Which pressure brings the volume per atom of LaScO3 (P3m1) to 12.6 Å³ within 0.1 Å³? r2SCAN runs in VASP decide it. The settings are limited to 0, 4, 8 and 16 GPa.

First run at 0 GPa: 13.9 Å³. Because pressure lowers the volume per atom and the current value is too high, 8 GPa is tried next. It gives 13.1 Å³. The last two points, joined by a straight line, give about 13.0 GPa. Closest available is 16 GPa, giving 12.6 Å³. This is within tolerance, and the search ends after three runs.